## The biaxial strain in the (10-10) plane at which K3NaS2O8 (P-3m1) reaches the wanted mean nearest-neighbour distance

The question was which biaxial strain in the (10-10) plane brings the mean nearest-neighbour distance of K3NaS2O8 (P-3m1) to 1.819 Å, give or take 0.001 Å. I answered it with PET-OMAD-S runs in UPET 0.3.1. Keep in mind that the settings are limited to -1.2, 0, +1.2 and +2.4 %.

I started at 0 %. That gave 1.808 Å.

The value is too low. From physics, stretching a crystal usually moves its atoms apart. So the next run uses +2.4 %. The result is 1.819 Å.

This lies within the tolerance of the target. The search took two runs.